Which biaxial strain in the (0001) plane brings the mean nearest-neighbour distance of MgFeO2 (R-3m) to 2.090 Å within 0.001 Å? Runs with PBEsol in GPAW 26.7.0 answer this. Calculations exist for -1.6, -0.8, 0, +0.8 and +1.6 % and for no other settings.

First run: +1.6 %, giving 2.113 Å. The current value is too high, and stretching a crystal usually moves its atoms apart. We therefore try 0 % and get 2.098 Å. A straight line through the last two runs reaches the target near -0.85 %. The closest available setting is -0.8 %, which gives 2.090 Å. That is close enough to 2.090 Å. The search stops after three runs.

Here are all the runs, in the order they were carried out.

| strain (%) | mean nearest-neighbour distance (Å) |
|---|---|
| 1.6 | 2.113 |
| 0 | 2.098 |
| -0.8 | 2.090 |